Screening of crystals of four elements for Sommerfeld coefficient

Which of 15 crystals of four elements has a Sommerfeld coefficient of 0.93 mJ/(K²·mol of atoms), within 0.10 mJ/(K²·mol of atoms)? The Sommerfeld coefficient is calculated for one candidate at a time with PBEsol+DMFT in w2dynamics 1.1.5 on the bands of Quantum ESPRESSO 7.5. All structures are those obtained by prior relaxation with r2SCAN. The calculations assume a paramagnet at 600 K. The quasiparticle mass enhancement of each candidate, known from earlier calculations, is listed below.

```
candidate             mass enhancement
In8CoCuPd2 (I4/mmm)               1.22
ZrTiCN (R3m)                      1.08
Zr3Ti3SiGe2 (P-62m)               1.11
Ta2WMoN4 (Amm2)                   1.05
Zr2HfTiN2 (Amm2)                  1.06
Al3WMo2O12 (C2/m)                 1.48
Ca2TaFeO6 (P4/mmm)                1.02
TaNbCN (R3m)                      1.05
Sr4WMoO8 (Cmmm)                   2.71
Sc2Al4FeGe2 (I4/mmm)              1.11
NiPd2IrSi4 (Pm)                   1.05
VWSi2Ge2 (Amm2)                   1.18
CoPtSiGe (Pmn2_1)                 1.22
TaAlMoC (P6_3mc)                  1.06
Nb6AlSnC2 (Fm-3m)                 1.15
```

In earlier results for crystals of four elements, those with a larger quasiparticle mass enhancement mostly showed a larger Sommerfeld coefficient. Candidates are chosen with this in mind. Starting with Zr2HfTiN2, the result is 1.30 mJ/(K²·mol of atoms). The value is too high. Ca2TaFeO6 is calculated next, because its quasiparticle mass enhancement of 1.02 is smaller. The result is 0.33 mJ/(K²·mol of atoms). Since the value is too low, Ta2WMoN4 follows, with its larger quasiparticle mass enhancement of 1.05. The result is 0.92 mJ/(K²·mol of atoms). This meets the target of 0.93 mJ/(K²·mol of atoms) within the tolerance, so the crystal is the one looked for.